Which of the 9 crystals that contain selenium reaches a degree of spin polarisation near the Fermi level of 101.79 %, within 4.00 %? The candidates are calculated in turn with PBE, using FLEUR MaX-R8.1. The mean atomic mass is already known for each candidate and is listed below.

```
candidate           mean atomic mass (u)
CrSe (wurtzite)                       65
CrAuSe2 (P-3m1)                      102
CrSe (NiAs type)                      65
Cr2TeSe (P-3m1)                       78
Fe2TeSe (P-3m1)                       80
NaVSe2 (R-3m)                         58
Mn2Hg2Te3Se (P3m1)                   122
Hf2TiSe6 (Immm)                       98
Mn2Cd2Te3Se (P3m1)                   100
```

The choice is guided by earlier results for crystals that contain selenium, which show that those with a higher mean atomic mass mostly have a lower degree of spin polarisation near the Fermi level.

For Mn2Hg2Te3Se, taken first, the result is 7.54 %. The result falls short of the target. The next candidate therefore has a lower mean atomic mass: CrSe (wurtzite) (65 u), which gives 100.00 %. This crystal is therefore the one that was sought, and the search ends here.